Task: determine the strain along [001] under uniaxial stress for which the volume per atom of WMo7 (Im-3m) equals 15.48 Å³ to within 0.01 Å³, using EAM calculations in LAMMPS. The available settings are -3, -2, -1 and 0 %. Runs cannot be performed anywhere else.

At 0 % the result is 15.69 Å³.

The value so far is too high. Since stretching a crystal usually gives it more volume, the next setting to try is -2 %, which gives 15.55 Å³.

A linear estimate from the last two runs puts the target near -3.0 %. We take the closest setting, -3 %, and obtain 15.48 Å³.

That lies within the tolerance, and the search is complete after three runs.